**Identifying a crystal with a specified mean nearest-neighbour distance among crystals of space group I4/mmm**

Among 12 crystals of space group I4/mmm, we searched for one with a mean nearest-neighbour distance of 2.4063 Å to within 0.0400 Å. Each candidate was calculated in turn with r2SCAN as implemented in GPAW. Each candidate is listed below with its known mean atomic mass.

```
candidate   mean atomic mass (u)
MgZn2O3                    33.84
HfH2                       60.17
Ba3Sr5                    106.26
Sr2SnO4                    51.14
Ge3Te2S                    84.19
Cs2PdI2Br4                105.07
BaCaPd4Bi4                143.90
Ca2NbO4                    33.87
Ba2SnO4                    65.34
Cu5Br4F                    65.63
HfAu2                     190.81
IrRe3                     187.71
```

In earlier results for crystals of space group I4/mmm, crystals whose mean atomic mass is higher mostly have a larger mean nearest-neighbour distance. We rely on this trend when selecting candidates.

1. Sr2SnO4 was calculated first and gave a mean nearest-neighbour distance of 2.1460 Å.
2. To raise the result, the next candidate needed a higher mean atomic mass. Cu5Br4F, with 65.63 u, gave 2.3933 Å.

It is therefore the crystal that was looked for. The search required two runs.